Among 13 crystals that contain arsenic, one is sought whose maximum zone-centre phonon frequency without LO shift equals 854.5 cm⁻¹ within 30.0 cm⁻¹. Each candidate is calculated in turn with CHGNet 0.3.0 in the chgnet package. From earlier calculations, the mean nearest-neighbour distance is known for every candidate. The values are shown below.

```
candidate              mean nearest-neighbour distance (Å)
Mn2BiAsO6 (R3)                                      1.9521
AlAsO4 (I-4)                                        1.7152
YAs (rock salt)                                     2.9144
LiZnAs (half-Heusler)                               2.5884
Cd2AsCl (P3m1)                                      2.6313
InAs (zinc blende)                                  2.6790
Ga4BiAs3 (Pmm2)                                     2.5301
BAsO4 (I-4)                                         1.5214
AlIn3As3P (P3m1)                                    2.5670
ZnGeAs2 (I-42d)                                     2.4880
AlAs (zinc blende)                                  2.4829
WAs2 (C2/m)                                         2.5872
AlGaSbAs (P3m1)                                     2.5458
```

In earlier results for crystals that contain arsenic, those with a larger mean nearest-neighbour distance mostly had a lower maximum zone-centre phonon frequency without LO shift. The search relies on this trend when choosing candidates.

The search begins with ZnGeAs2, and the calculation gives 166.2 cm⁻¹.

Because the last result is too low, the search moves to a crystal with a smaller mean nearest-neighbour distance, namely BAsO4 (1.5214 Å). The result is 872.8 cm⁻¹.

This is close enough to the target of 854.5 cm⁻¹, and the search among the crystals ends here.